AlGa2As2P (Pm): adjusting share of Ga replaced by In to obtain a required volume per atom

For AlGa2As2P (Pm), the question is which share of Ga replaced by In yields a volume per atom of 23.824 Å³, within 0.200 Å³. The answer is sought through PET-MAD-S 1.6 calculations performed with UPET. Only the settings 0, 25, 50, 75 and 100 % are accessible to the calculations.

Starting at 100 %, the value obtained is 25.612 Å³. An extreme setting was used for the first run, and the resulting value exceeded the target. The remaining settings all lie on one side of it. Of these, 75 % came next and gave 24.689 Å³. A linear estimate from the last two results places the target near 52 %. At 50 %, the closest setting available, the value is 23.782 Å³. This meets the target within the tolerance. The search concludes after three runs.